Finding the strain along [0001] under uniaxial stress that gives GaCuO2 (R-3m) a chosen volume per atom

We want to find the strain along [0001] under uniaxial stress at which GaCuO2 (R-3m) has a volume per atom of 11.28 Å³, with a tolerance of 0.01 Å³. To do this, we run PET-OMat-S+D3(BJ) calculations in UPET at several settings. The calculations can only be run at the following settings: 0, +1.2, +2.4 and +3.6 %.

To start, we try +1.2 %, which gives 11.16 Å³. The result so far is too low. Since stretching a crystal usually gives it more volume, the next setting should lie on the side that corrects this, so we ran +3.6 %, which gave 11.29 Å³. The value is within the tolerance, which completes the search after two runs.